## A screen of single layers that contain selenium by maximum atomic spin moment

The question here is which of 12 single layers that contain selenium reaches a maximum atomic spin moment of 0.415 μB, give or take 0.100 μB. We calculated the maximum atomic spin moment one candidate at a time, using PBEsol in Quantum ESPRESSO 7.5. Earlier calculations give us the mean nearest-neighbour distance of each candidate, listed in the following table.

```
candidate   mean nearest-neighbour distance (Å)
MnPSe3                                     2.30
V3Se4                                      2.49
Cr3Se4                                     2.50
Zr2TiVSe8                                  2.55
MnPSeS2                                    2.17
Mn2P2Se5S                                  2.24
Zr2TiMoSe8                                 2.57
Mn2P2SeS5                                  2.16
Mn2TeSe                                    2.40
FeRuSeC                                    2.10
VPtTe2Se2                                  2.52
CrSe2                                      2.45
```

Previous results for single layers that contain selenium suggest that the mean nearest-neighbour distance and the maximum atomic spin moment tend to move in opposite directions: a larger mean nearest-neighbour distance mostly means a smaller maximum atomic spin moment. We let this guide our choice.

The first candidate is Zr2TiVSe8, and its maximum atomic spin moment comes out as 0.985 μB. The value is above the target, so we picked Zr2TiMoSe8, which has a larger mean nearest-neighbour distance (2.57 Å). Its result is 0.415 μB. So this is the crystal we were looking for.